Setting the density of TiAlBi2O6 (I4/m) through the choice of pressure

We seek the pressure at which the density of TiAlBi2O6 (I4/m) reaches 8.56 g/cm³ within 0.02 g/cm³, using calculations with PBEsol in CP2K 2026.2. Calculations are available only at 0, 3, 6 and 12 GPa.

Starting at 6 GPa, the result is 8.68 g/cm³.

The result is too high. It is known that pressure raises the density, which points to 3 GPa. The run at 3 GPa gives 8.56 g/cm³. This meets the target within tolerance, which ends the search.